We want to find the biaxial strain in the (0001) plane at which Sc2CO (R-3m) has a density of 4.075 g/cm³, allowing 0.007 g/cm³ either way. Each run is a calculation with PBEsol in VASP. Runs are available at -0.8, 0, +0.8 and +1.6 % and at no other settings.

A first calculation at −0.8 % yields 4.228 g/cm³. Our current value is too high. Because stretching a crystal usually lowers its density, the next run uses 0 %, and the result is 4.177 g/cm³.

The straight line through our last two points crosses the target near +1.60 %. Running at +1.6 %, the closest setting, gives 4.079 g/cm³. That result is close enough to 4.075 g/cm³, and we can stop.